Locating a target value of Fermi velocity among crystals that contain oxygen

This section describes a search among 9 crystals that contain oxygen for a Fermi velocity of 3.18 ×10⁵ m/s (tolerance 0.10 ×10⁵ m/s). Candidates were calculated sequentially with PBE+D3(BJ) in the unnamed code. For reference, the values of volume per atom obtained in earlier calculations are summarised below for all candidates.

\begin{tabular}{lrr}
\hline
candidate & structure & volume per atom (Å³) \\
\hline
GaAgO2 & P4/mmm & 12.90 \\
InCuO2 & P4mm & 12.17 \\
VAuO2 & R-3m & 13.38 \\
ScAgO2 & P4/mmm & 14.00 \\
InAgO2 & P4/mmm & 14.63 \\
NbO2 & CdI2 type & 12.58 \\
GaCuO2 & I4mm & 13.02 \\
CuScO2 & P4/mmm & 10.37 \\
GaCuO2 & P4mm & 12.38 \\
\hline
\end{tabular}

Previous results for crystals that contain oxygen show a general tendency for the Fermi velocity to be lower when the volume per atom is larger, and candidates were chosen with this in mind.

The first calculation, for CuScO2, yields a Fermi velocity of 5.20 ×10⁵ m/s. Since the result is too high, a candidate with a larger volume per atom was selected, namely InCuO2 (12.17 Å³), which gives 5.48 ×10⁵ m/s. That InCuO2 lies further from the target than expected shows that the volume per atom is not all that matters. Being above the target, this result points to a larger volume per atom. ScAgO2, with 14.00 Å³, was therefore calculated next and gives 2.14 ×10⁵ m/s. Joining the last two points by a straight line suggests a volume per atom of roughly 13.43 Å³. We therefore calculated VAuO2 (13.38 Å³), the closest of those left, obtaining 3.14 ×10⁵ m/s. This is the crystal sought, identified after four runs.